Finding the strain along [110] under uniaxial stress at which La2Zr2O7 (Fd-3m) has the desired density

Runs with PET-MAD-S 1.6 in UPET were used to locate the strain along [110] under uniaxial stress at which the density of La2Zr2O7 (Fd-3m) equals 6.06 g/cm³ to within 0.01 g/cm³. Calculations can only be done at -3, -2, -1 and 0 %.

I started at 0 %, which gives 6.04 g/cm³. So far the value is too low. The next setting follows from the fact that stretching a crystal usually lowers its density, which points to -2 %. Its result is 6.10 g/cm³.

The straight line through the two most recent points crosses the target at about -0.7 %. Running at -1 %, the nearest option, gives 6.07 g/cm³. That result is within the tolerance of the target, which ends the search.